The question is at which strain along [100] under uniaxial stress the density of SrHfO3 (Imma) reaches 7.658 g/cm³, within 0.004 g/cm³. I answered it with calculations using PET-MAD-S 1.6 in UPET. Keep in mind that calculations could only be done for -1, -0.5, 0, +0.5 and +1 %.

I began at +1 % and got 7.594 g/cm³.
The value so far is too low. Since stretching a crystal usually lowers its density, the next setting to try is 0 %, which gave 7.635 g/cm³.
Drawing a straight line through the last two points puts the target near -0.56 %. At -0.5 %, the closest setting available, the result is 7.656 g/cm³.
That is within tolerance of the target, so the search stops here.

For reference, this table lists every run from the steps above, in order.

| strain (%) | density (g/cm³) |
|---|---|
| 1 | 7.594 |
| 0 | 7.635 |
| -0.5 | 7.656 |